The question here: at what pressure does the lattice parameter a of RbLaO2 (R-3m) reach 3.693 Å, within 0.004 Å? We answer it with LDA calculations in CP2K. Keep in mind that the runs are limited to 0, 2.5, 5 and 7.5 GPa.

Starting at 5 GPa, we obtain 3.643 Å. We are too low at the moment. Recall that pressure usually shortens the lattice parameters. Following that, we try 0 GPa next, which gives 3.694 Å. This is within the tolerance, and no further runs are needed. For exactly 3.693 Å, interpolation between the runs gives about 0.10 GPa.